We search 11 crystals of three elements for a crystal with a Fermi velocity of 5.9 ×10⁵ m/s, accepting deviations up to 0.2 ×10⁵ m/s. Each candidate is calculated separately with rev-vdW-DF2 in VASP 6.6.1. As a preliminary step, the crystal structures had been relaxed with PBEsol, and these structures were then used unchanged.

The candidates are listed below together with their mean atomic mass, which is known beforehand.

| candidate | structure | mean atomic mass (u) |
|---|---|---|
| SrZrAs2 | R-3m | 82 |
| VNiSi | half-Heusler | 46 |
| Fe2CoNi | P4/mmm | 57 |
| NiMoSi | half-Heusler | 61 |
| TiTaC2 | R-3m | 63 |
| SrZrSb2 | R-3m | 106 |
| CrMoC2 | P-3m1 | 43 |
| Al2CoCu | P4/mmm | 44 |
| NbNiSi | half-Heusler | 60 |
| SrZrBi2 | R-3m | 149 |
| InAuSn2 | P-3m1 | 137 |

Among crystals of three elements, a higher mean atomic mass has in earlier results mostly gone together with a higher Fermi velocity. The search uses this to decide which candidate to try.

As the first candidate we take CrMoC2. Its Fermi velocity comes out at 3.0 ×10⁵ m/s. Because the last result is too low, we move to SrZrAs2, whose mean atomic mass of 82 u is higher. The calculation yields 5.9 ×10⁵ m/s. That agrees with the target of 5.9 ×10⁵ m/s closely enough, so this is the crystal in question, and the search stops.